## Finding the strain along [110] under uniaxial stress that gives InN (zinc blende) the wanted density

Goal: find the strain along [110] under uniaxial stress that brings the density of InN (zinc blende) to 6.60 g/cm³, give or take 0.01 g/cm³. Method: PET-OMat-S, code: UPET 0.3.1. Calculations can be done at -1.5, 0, +1.5 and +3 %, and at no other setting.

We start at 0 % and get 6.64 g/cm³.

Our last value was too high, and since stretching a crystal usually lowers its density, we know where to look next. The run at +1.5 % gives 6.60 g/cm³.

This is close enough to the target of 6.60 g/cm³, and the search stops after two runs.